Finding among crystals that contain aluminium a crystal with a target band gap

The target was a band gap of 2.22 eV, with a tolerance of 0.20 eV, and the candidates were 9 crystals that contain aluminium. Each run used HSE06@PBE in GPAW and covered a single candidate. The structures used here had first been relaxed with a different method, PBEsol. We already had the mean atomic mass for all candidates, as shown in the table.

```
candidate	structure	mean atomic mass (u)
AlAsO4	P3_121	27.65
AlHO2	Pnnm	15.00
GaAlP2	Pmn2_1	39.66
ZnAl4SnO8	C2/m	30.00
RbAlO2	Fd-3m	36.11
TaAlGe2O6	P4/mmm	44.92
Al4Sb3As	P-43m	68.52
ZnAl4CdO8	Cm	29.55
Al4Ga3InO12	R3	31.20
```

The choice was guided by earlier results for crystals that contain aluminium: among them, a higher mean atomic mass mostly came with a smaller band gap. A first run was made for AlHO2, giving 7.98 eV. Being too high, the result led to the choice of TaAlGe2O6, a crystal with a higher mean atomic mass of 44.92 u, which yielded 2.40 eV. The result was within the tolerance of the target, which identified this crystal as the one sought.